At which strain along [001] under uniaxial stress does the mean nearest-neighbour distance of FeBiI (Pmn2_1) come to 2.611 Å, within a tolerance of 0.002 Å? To answer this, a series of PBEsol calculations was run in VASP 6.6.1. Calculations are available only at -2.25, -1.5, -0.75 and 0 %, so the answer can be given only in terms of these settings.

Starting at -0.75 %, the first run returns 2.606 Å. The value obtained so far is too low, and since stretching a crystal usually moves its atoms apart, the next run was placed at 0 %, which gave 2.615 Å. Since the target of 2.611 Å falls between the results at -0.75 % and 0 %, two adjacent settings, and neither is within the tolerance, the search concludes without a match. The nearer of the two is 0 %, which gave 2.615 Å, and a linear interpolation suggests that the target would be reached near -0.33 %.